## Which of the crystals of four elements has the wanted minimum direct gap

We look for a crystal among 13 crystals of four elements with a minimum direct gap of 3.25 eV. A deviation of up to 0.10 eV is accepted. Each candidate is calculated separately with VASP 6.6.1 at the HSE03 level. Structure relaxation was done separately, with PBE. The mean atomic mass is already known for every candidate. It is listed below.

```
candidate,structure,mean atomic mass (u)
NaLiNb2O6,R3,31
NaLiNb2S6,R3,41
ScGa2InO6,P-3m1,40
La2LuAlO6,P4/mmm,58
BaCeO2F2,R3m,58
Rb2KScH6,Fm-3m,26
SiGeN2O,Cm,29
La2YScO6,Pm,51
NaLiNb2Se6,R3,69
NaAu2Br2Cl,P3m1,102
BaSrTi2O6,Pm,42
LiAgGeS3,P2_1,47
Na2TiWO6,R3,37
```

In earlier results for crystals of four elements, candidates whose mean atomic mass is higher mostly have a minimum direct gap that is smaller. We rely on this when choosing.

First up is LiAgGeS3, with a minimum direct gap of 2.45 eV.

Since the value is too low, we look for a lower mean atomic mass. Na2TiWO6 has 37 u. It gives 3.29 eV.

The result is close enough to the target. So this crystal is the one we wanted.